Which of the crystals that contain zinc has the wanted formation energy

Goal: among 10 crystals that contain zinc, find one whose formation energy is −2.456 eV/atom within 0.090 eV/atom. Calculations use MACE-MPA-0 in MACE 0.3.16, one crystal at a time. We already have the volume per atom of every candidate from earlier calculations. The table shows them.

```
candidate            volume per atom (Å³)
ZnSnSbP (Pmm2)                      27.50
ZnBeTeSe (P1)                       23.26
KZn4PO3 (P-6m2)                     16.43
Na4MgZnSi2O8 (P1)                   13.17
Mg3ZnO4 (I4/mmm)                     9.77
Mg2Zn5CdO8 (Cm)                     12.85
ZnCdCu2O4 (P4/mmm)                  10.84
Zn2InPO2 (I4/mmm)                   14.99
ZnFe2Co4Si (P4/mmm)                 11.41
Mg2ZnHgO4 (P4/mmm)                  11.52
```

Among crystals that contain zinc, volume per atom and formation energy mostly rise together: a larger volume per atom tends to mean a higher formation energy. This guides our choice. We start with ZnSnSbP, which gives −0.085 eV/atom. Above target. ZnFe2Co4Si has a smaller volume per atom, 11.41 Å³, and gives −0.218 eV/atom. Too high. Next is Mg3ZnO4, whose volume per atom is smaller, at 9.77 Å³. The result is −2.493 eV/atom. The result meets the target of −2.456 eV/atom, so this is our crystal.